Here the goal is a mean nearest-neighbour distance of 1.852 Å for BaSrO4 (Cmmm), within 0.001 Å, and the setting to vary is biaxial strain in the (100) plane. All runs use PBEsol+D3 in SIESTA. Runs were only possible at -1, -0.5, 0, +0.5 and +1 %, so the answer is limited to those points.

At 0 %, the first calculation comes out at 1.859 Å. Given that stretching a crystal usually moves its atoms apart and that the result is too high, -1 % is next. That run returned 1.846 Å. The last two results, joined by a straight line, hit the target at roughly -0.54 %. So next is -0.5 %, giving 1.852 Å. That matches 1.852 Å within tolerance, so the search is done.